This section searches 14 crystals that contain aluminium for a minimum direct gap of 3.709 eV, within 0.100 eV. Calculations are done individually with VASP 6.6.1, using AM05.

Values of volume per atom for each candidate, from earlier calculations, are listed below.

```
candidate,volume per atom (Å³)
ScAlInN3 (P3m1),10.7
LuYAl2O6 (Imm2),10.0
Al3P2N (Imm2),16.5
Al4In4Sb3AsP4 (R3m),26.5
Sc3AlN4 (Pmmm),10.5
Sc2AlN3 (P3m1),13.0
LuYAl2O6 (I-42m),9.8
Sr2TaAlO6 (Fm-3m),11.8
ScAl3N4 (P-43m),11.4
Al4SbP3 (P-43m),22.5
Sc3Al2N5 (R-3m),10.0
AlIn2N3 (P3m1),13.8
Y2AlGa3N6 (Cm),13.0
AlGaSe3 (Cm),22.3
```

Earlier results for crystals that contain aluminium show that those with a larger volume per atom mostly have a smaller minimum direct gap. This guides the choice of candidates.

First run: Sr2TaAlO6, with a minimum direct gap of 3.603 eV. Too low. Moving to a smaller volume per atom, the next run is ScAlInN3 (volume per atom 10.7 Å³), with a result of 2.177 eV. ScAlInN3 moved the result away from the target. The volume per atom is evidently an incomplete guide, and the search continues. Since the value is below the target, LuYAl2O6 (I-42m) is chosen next for its smaller volume per atom of 9.8 Å³. It yields 3.781 eV. This crystal is the one sought, and the search ends.